# Locating the strain along [010] under uniaxial stress at which CuPtAsS2 (Cmc2_1) reaches a set transverse strain

Find the strain along [010] under uniaxial stress for which the transverse strain of CuPtAsS2 (Cmc2_1) is -0.38 %, to within 0.07 %. The transverse strain comes from r2SCAN calculations in the unnamed plane-wave code. The available settings are -2.4, -1.2, +1.2 and +2.4 %. There are no runs at any other setting.

At +2.4 %, the result is -0.73 %.
The value so far is too low. Since a crystal that is stretched in one direction usually shrinks across it, the next setting to try is -1.2 %, on the side that this points to. It gives 0.36 %.
A linear estimate from the last two runs gives about +1.2 %. The closest available setting is +1.2 %, and it gives -0.38 %.
That is close enough to -0.38 %, within the tolerance, so the search ends after three runs.